For 15 crystals of four elements, a band gap of 3.88 eV is sought, within 0.20 eV. One candidate at a time is calculated, using LAK in VASP 6.6.1.

The formation energy of each candidate is known from earlier calculations. The values are listed below.

```
candidate   structure  formation energy (eV/atom)
RbLiSO           P3m1                      −1.146
Li3Al2GaO6       P31m                      −2.532
Al2In3BN6        P3m1                      −0.432
AlGa3Bi2P2       Amm2                      −0.172
Al3AsPN          Imm2                      −0.661
ZnGa2SnN4          Pm                      −0.378
Ba2TaInO6       Fm-3m                      −3.072
ZrMoCN            R3m                      −0.766
BaCaHf2O6      P4/mmm                      −3.674
V2SiS2N2        P-6m2                      −0.901
Al3InSbAs3       Ima2                      −0.431
RbK2AuO        P4/mmm                      −0.987
VWCS              R3m                      −0.314
Lu2NbAlO7          Cm                      −3.463
ZrTaCN            R3m                      −1.177
```

For crystals of four elements, earlier results indicate that a higher formation energy mostly goes with a smaller band gap. The candidates are chosen with this in mind.

1. The first candidate is Al3AsPN. Its band gap comes out as 1.06 eV.
2. The value is too low. The next candidate, Ba2TaInO6, has a lower formation energy (−3.072 eV/atom). For it, 4.87 eV is obtained.
3. By a linear estimate, a formation energy of about −2.446 eV/atom is needed. The closest remaining candidate is Li3Al2GaO6 (−2.532 eV/atom). The result is 2.11 eV.

Among the untried candidates, none has a formation energy between −3.072 eV/atom and −2.532 eV/atom. This interval is where the wanted crystal is expected, given the results so far and the search rule. The search is therefore ended without a hit. The closest value was 4.87 eV, for Ba2TaInO6.